## Which strain along [010] under uniaxial stress gives Si2GeN4 (P2_1/m) the wanted volume per atom

Goal: a volume per atom of 10.809 Å³ for Si2GeN4 (P2_1/m), within 0.010 Å³, by choice of strain along [010] under uniaxial stress. The runs are done with PET-OMAD-S+D3(BJ) in UPET. The calculations can be set up for the following settings and no others: -2, -1, 0, +1 and +2 %.

Starting at 0 % gives 10.942 Å³.
So far the result is too high. We know that stretching a crystal usually gives it more volume. This points to -2 % as the next setting, which gives 10.813 Å³.
This meets the target of 10.809 Å³ within the tolerance, and the search stops.